We look among 9 films with (010) faces for a minimum direct gap of 1.5 eV within 0.1 eV, calculating one candidate after another with r2SCAN in the unnamed code.

Mean nearest-neighbour distance for each candidate, from earlier calculations:

```
candidate         crystal structure    film  mean nearest-neighbour distance (Å)
Al2SiGeO7(010)                   Cm  11.8 Å                                 1.71
In3Sb2As(010)                  Imm2  13.8 Å                                 2.71
AlBN2(010)                   Pmc2_1  10.1 Å                                 1.66
AlGa3P2N2(010)                   Cm   3.5 Å                                 1.95
BaMgF4(010)                  Cmc2_1  21.9 Å                                 2.07
GaInAsP(010)                     Cm   6.2 Å                                 2.43
InCdAgSe3(010)                   Cm   4.3 Å                                 2.55
YS2(010)                       C2/m   4.3 Å                                 2.42
Zn2CdHg2Te5(010)               Imm2   4.5 Å                                 2.67
```

Among films with (010) faces, a larger mean nearest-neighbour distance has mostly gone with a smaller minimum direct gap in earlier results, and the choice follows this. For BaMgF4(010), tried first, the minimum direct gap comes out at 7.6 eV. Too high, hence In3Sb2As(010), with mean nearest-neighbour distance 2.71 Å, which is larger. It gives 0.6 eV. Linear estimate from the last two results: mean nearest-neighbour distance about 2.63 Å. Closest remaining: Zn2CdHg2Te5(010) at 2.67 Å, result 1.8 eV. Result: none found. The results so far and the search rule place the wanted mean nearest-neighbour distance between 2.67 Å and 2.71 Å, but no untried candidate lies in that range. Closest: Zn2CdHg2Te5(010), with 1.8 eV.